**Screening crystals of space group I-4 for a given maximum zone-centre phonon frequency without LO shift**

Aim: among 12 crystals of space group I-4, find one with a maximum zone-centre phonon frequency without LO shift of 415.26 cm⁻¹ (tolerance 20.00 cm⁻¹). Each candidate is calculated in turn with PBEsol, using the unnamed plane-wave code. The mean atomic mass of each candidate is already known:

```
candidate   mean atomic mass (u)
Cd2GeSnAs4                  89.5
MgZn4O5                     36.6
Ga2CdO4                     45.1
LuYV2O8                     41.1
AlGaAu2S4                   77.4
Zn2GeSnAs4                  77.7
Hg2GeSnAs4                 111.5
Zr2TiGeO8                   35.9
Zn2GaPN4                    35.9
Ba2SiGeN4                   53.9
ZnCu2PbSe4                  89.4
InAu2BS4                    81.0
```

Within crystals of space group I-4, earlier results suggest that a higher mean atomic mass mostly means a lower maximum zone-centre phonon frequency without LO shift. Candidates picked with that in mind. Run 1: Zr2TiGeO8, with a maximum zone-centre phonon frequency without LO shift of 765.32 cm⁻¹. Since the last result is too high, tried AlGaAu2S4 (a higher mean atomic mass, 77.4 u) and got 420.18 cm⁻¹. Match found: this is the crystal that was looked for. Search closed.